## Tuning the density of Zn2Cd2SeS3 (R3m) by adjusting the strain along [0001] under uniaxial stress

We want to find the strain along [0001] under uniaxial stress at which Zn2Cd2SeS3 (R3m) has a density of 4.798 g/cm³, allowing a tolerance of 0.004 g/cm³. The calculations use PBEsol in VASP. The calculations are restricted to the following settings: -1.5, 0, +1.5 and +3 %.

At 0 %, the starting point, the result is 4.856 g/cm³. With the value too high, the choice of the next setting follows from the fact that stretching a crystal usually lowers its density. Accordingly, +3 % is tried next, and it yields 4.800 g/cm³. This is within the tolerance of the target, so the search ends here.